# Locating a prescribed transverse speed of sound among crystals that contain tungsten

Among 8 crystals that contain tungsten, a crystal is sought whose transverse speed of sound lies within 0.07 km/s of 1.96 km/s. The transverse speed of sound is obtained candidate by candidate from PET-MAD-S 1.6 calculations in UPET. The volume per atom of each candidate is known from earlier calculations and is listed below.

```
candidate,volume per atom (Å³)
SrWO4 (I4_1/amd),16.9
IrWGe2 (Heusler),14.5
WMo2N3 (P-6m2),10.1
W4C3 (Cmmm),11.1
Zn4WO7 (F-43m),12.9
TiWMoC2 (R3m),11.6
Ta2NbWC4 (R3m),11.0
ReWMoO9 (P3m1),13.5
```

For crystals that contain tungsten, a larger volume per atom has mostly been accompanied by a lower transverse speed of sound in earlier results. This relation is used to direct the search. The first candidate is TiWMoC2, whose transverse speed of sound comes out as 3.23 km/s. As the value is too high, the search moved to a larger volume per atom, taking IrWGe2 (14.5 Å³). The outcome was 1.97 km/s. IrWGe2, with a result of 1.97 km/s, fulfils the target, and the search is complete.